We look for the biaxial strain in the (0001) plane at which the mean nearest-neighbour distance of Al3GaO6 (R-3) reaches 1.8601 Å within 0.0020 Å, and answer this with MACE-MPA-0+D3(BJ) calculations in MACE. Calculations are possible at -1, 0, +1 and +2 % and at no intermediate or further settings.

At +1 %, the first run yields 1.8719 Å. The value so far is too high. Since stretching a crystal usually moves its atoms apart, the next run moves to -1 %, which gives 1.8499 Å.

A straight line through the last two runs reaches the target at about -0.1 %. The nearest available setting is 0 %, and it gives 1.8607 Å. The value falls within the tolerance, and the search concludes here.